We seek the share of Sc replaced by Al that brings the maximum zone-centre vibration frequency of Y2Sc3InN6 (C2/m) to 613.92 cm⁻¹. The tolerance is 7.00 cm⁻¹. Calculations use PET-OMat-S in UPET 0.3.1. Calculations are available only at 0, 33.3, 66.7 and 100 %.

Run one uses 100 % and gives 642.05 cm⁻¹.
The search began at an end of the available settings. That result exceeds the target. The next candidate is 66.7 %, on the only side left. It yields 640.96 cm⁻¹.
Still short of the target. A run further on, at 33.3 %, yields 627.44 cm⁻¹.
This moves toward the target but falls short. At 0 %, further on, the result is 593.33 cm⁻¹.
Between the neighbouring settings 0 % and 33.3 %, the result passes through the target of 613.92 cm⁻¹. Neither setting is within the tolerance. The nearest result is 627.44 cm⁻¹ at 33.3 %. By linear interpolation, the target would be reached at about 20 %.